**CaO (rock salt): the pressure needed for a target density**

At which pressure does the density of CaO (rock salt) reach 3.754 g/cm³, within 0.020 g/cm³? LDA calculations in VASP 6.6.1 answer this. No setting other than 0, 4, 8, 12 and 16 GPa can be run.

Starting at 12 GPa, the value is 3.856 g/cm³. It is known that pressure raises the density. The value so far is too high, so the search continues with 4 GPa, which yields 3.672 g/cm³. A straight line through the last two runs reaches the target at about 7.6 GPa. The nearest available setting, 8 GPa, gives 3.768 g/cm³. That result meets the target of 3.754 g/cm³ within the tolerance. The search stops after three runs.